### Screening crystals that contain titanium for a target bulk modulus

The task is to find, among 11 crystals that contain titanium, a crystal with a bulk modulus of 185.61 GPa, within 6.00 GPa. Candidates are calculated one at a time with SevenNet-l3i5 in SevenNet 0.13.0.

The volume per atom of each candidate is known from earlier calculations and is listed below.

```
candidate     structure  volume per atom (Å³)
Ti2NbN3           P-3m1                  10.1
Ti2FeS4          spinel                  17.9
TiNbW2Si4          Pmm2                  15.0
Ti2Al5Ni2Rh5       P4mm                  13.6
Ba2SrTi3O9        P-3m1                  12.8
TiAl2Ni            P3m1                  14.9
TiCoNiSi6          Imm2                  14.0
HfTiCN           P4/mmm                  11.2
Hf2TiRuO8            P2                  11.5
Hf3Ti5N8         P4/mmm                  10.5
ZrTiMn2O6            R3                  12.0
```

In earlier results for crystals that contain titanium, the bulk modulus is mostly lower when the volume per atom is larger. This relation is used to select the next candidate.

1. Candidate 1 is HfTiCN, and the result is 267.20 GPa.
2. The result is too high. The next candidate, TiCoNiSi6, has a larger volume per atom (14.0 Å³) and gives 136.09 GPa.
3. Linear estimation from the last two results places the target near a volume per atom of 12.9 Å³. The closest remaining candidate is Ba2SrTi3O9, at 12.8 Å³, which gives 163.33 GPa.
4. From a straight line through the last two results, the target corresponds to a volume per atom of about 11.8 Å³. The nearest candidate left is ZrTiMn2O6, with 12.0 Å³. It gives 147.50 GPa.
5. The result of ZrTiMn2O6 did not follow the working rule and moved away from the target. Other factors besides the volume per atom are involved, and further candidates are calculated. Since the value falls short of the target, a crystal with a smaller volume per atom is chosen next. This is Hf2TiRuO8, at 11.5 Å³, which gives 185.42 GPa.

This matches the target within the tolerance, so this crystal is the one sought.